At which pressure does the maximum zone-centre phonon frequency without LO shift of YAgO2 (P6_3/mmc) reach 675.42 cm⁻¹, within 5.00 cm⁻¹? PBEsol calculations in the unnamed plane-wave code answer this. Calculations are limited to the settings 0, 4, 8, 12 and 16 GPa.

The first run, at 0 GPa, gives 651.91 cm⁻¹. Since the first run, at an extreme setting, came out too low, the search can only move in one direction. 4 GPa is next and yields 678.47 cm⁻¹. That meets the target 675.42 cm⁻¹ within the tolerance. Search complete after two runs.